Calculations with r2SCAN in GPAW 26.7.0 were performed for one candidate at a time, in order to identify among 12 crystals that contain barium one whose volume per atom is 29.5 Å³, within 0.6 Å³.

The mean atomic mass of each candidate is already known and is listed below.

| candidate | structure | mean atomic mass (u) |
|---|---|---|
| BaPt2B2 | I4/mmm | 109.8 |
| BaSnB2O6 | R-3 | 37.4 |
| Ba2HfTiO6 | P4/mmm | 59.7 |
| BaGaSn4 | P3m1 | 113.6 |
| Ba2SrSi6N2O12 | P3 | 32.6 |
| BaAs2 | P6/mmm | 95.7 |
| BaZrAl2O6 | I-42m | 37.9 |
| BaGa3Sn2 | P-3m1 | 97.3 |
| Ba2MgMoO6 | Fm-3m | 49.1 |
| Ba3SnO4 | I4/mmm | 74.3 |
| BaH2 | Pnma | 46.4 |
| BaFe2As2 | I4/mmm | 79.8 |

The selection was guided by earlier results for crystals that contain barium, in which a higher mean atomic mass is mostly accompanied by a larger volume per atom.

The calculation for BaH2, taken first, gave 18.5 Å³.

This result is too low, so a candidate with a higher mean atomic mass was taken next: BaGa3Sn2, with a mean atomic mass of 97.3 u. It gave 26.2 Å³.

As the value fell short of the target, BaGaSn4, whose mean atomic mass is higher at 113.6 u, was calculated next and gave 29.1 Å³.

This crystal is thus the one that was looked for, and no further candidates were calculated.